Finding the pressure that gives Ti (hcp) a target Fermi velocity

At which pressure does the Fermi velocity of Ti (hcp) come to 2.716 ×10⁵ m/s, within 0.006 ×10⁵ m/s? To answer this, PBEsol calculations are run in VASP at several settings. No run can be made at settings other than 0, 5, 10 and 15 GPa.

The search starts at 0 GPa, where the result is 2.618 ×10⁵ m/s. With the first run at the edge of the available settings already too low, the search can only continue in one direction. It proceeds to 5 GPa, where the result is 2.666 ×10⁵ m/s. The last two results define a straight line that reaches the target at about 10.2 GPa. Since the closest setting available is 10 GPa, the next run uses it and gives 2.702 ×10⁵ m/s. The last step helped without going far enough, so the search goes on to 15 GPa. There the result is 2.734 ×10⁵ m/s. No available setting meets the tolerance. The neighbouring settings 10 GPa and 15 GPa give results on either side of 2.716 ×10⁵ m/s, and of the two, 10 GPa comes closest with 2.702 ×10⁵ m/s. Interpolating linearly between them places the target near 12.2 GPa.